This search goes through 8 films that contain nitrogen to find one with an ionisation energy of 5.939 eV, within 0.090 eV. Candidates are calculated one by one with RPBE, using VASP. The crystal structures were relaxed beforehand with a different method, PBE.

Each candidate's band gap is known from earlier calculations. The values are:

```
candidate,crystal structure,film,band gap (eV)
YScIn2N4(11-20),–,"7 Å, Y at the surface",1.19
InN(110),zinc blende,10.7 Å,0.43
Sc4AlInN6(010),Cmmm,20.2 Å,0.46
ScInN2(11-20),–,"7 Å, Sc at the surface",1.35
AlGa2N3(11-20),P3m1,6.4 Å,1.82
Si3N4(0001),P6_3/m,5.9 Å,2.27
ScN(110),rock salt,6.4 Å,1.03
BeSiN2(110),I-42d,7.2 Å,2.33
```

To decide which candidate to try, we use what is known about films that contain nitrogen. Earlier results show that those with a larger band gap mostly have a higher ionisation energy.

1. We start with AlGa2N3(11-20), which gives 5.593 eV.
2. The value is short of the target, so a crystal with a larger band gap comes next. For Si3N4(0001), with 2.27 eV, the result is 6.019 eV.

The result lies within the tolerance around the target, which makes this crystal the answer to the search.